## The effective electron mass of V2ZnO6 (C2) as a function of strain along [001] under uniaxial stress

Calculations with PBE in CP2K are used to find the strain along [001] under uniaxial stress at which the effective electron mass of V2ZnO6 (C2) comes to 3.246 mₑ, to within 0.008 mₑ. Structural relaxation had been performed separately, with PBEsol, before the values reported here were computed. Calculations are available only at 0, +0.5, +1 and +1.5 %.

At 0 %, the starting point, the calculation gives 3.342 mₑ. A value that is too high at the very edge of the range leaves only one direction open. Accordingly, +1 % is tried next, with a result of 3.244 mₑ. The value is thus close enough to the target of 3.246 mₑ, and the search concludes. By interpolation between the runs, the exact target of 3.246 mₑ would correspond to about +0.980 %.